This section looks for a band gap of 1.012 eV among 12 crystals that contain scandium, with a tolerance of 0.090 eV. Calculations use rSCAN in GPAW 26.7.0 and are done one by one.

Earlier calculations give the volume per atom for each candidate. These values are listed below.

```
candidate,volume per atom (Å³)
ScRu (CsCl type),16.3
LaScTa2O8 (I-4),12.4
ScPtSb (half-Heusler),21.4
ScN (rock salt),11.3
ScRuGe (P-62m),16.1
ScAlCu2O4 (P-3m1),11.3
Sc6Al2O (Fm-3m),19.1
Sc6In2O (Fm-3m),20.0
ScIn3 (Cu3Au type),22.5
ScGa3N4 (Pm-3m),10.0
ScAlN2 (P-6m2),11.6
ScInN2 (P4/mmm),12.0
```

Earlier data on crystals that contain scandium show a trend. A larger volume per atom mostly comes with a smaller band gap. The first candidate is ScRu. Its band gap comes out at 0.000 eV. The value is below the target, so we pick a smaller volume per atom. ScInN2 has 12.0 Å³ and gives 1.033 eV. This meets the target of 1.012 eV. The search ends here.